Question: at which biaxial strain in its plane does the electron affinity of HfSeS (single layer) reach 5.012 eV, within 0.005 eV? Calculations with r2SCAN in VASP 6.6.1 answer it. The set of possible settings is fixed. It consists of 0, +0.8, +1.6 and +2.4 %.

The search begins at 0 %, with a result of 5.078 eV. The first run used a setting at one end of the range. Its result was too high. Only settings on one side remain. The next run uses +0.8 % and gives 5.050 eV. The last two runs define a straight line. It hits the target near +1.89 %. The run at +1.6 %, the nearest setting, gives 5.022 eV. Go further in the same direction. At +2.4 %, the result is 4.995 eV. The search ends without a match. The target 5.012 eV falls between the results for +1.6 % and +2.4 %, two neighbouring settings. Neither lies within the tolerance. +1.6 % comes closest, at 5.022 eV. Linear interpolation puts the target near +1.90 %.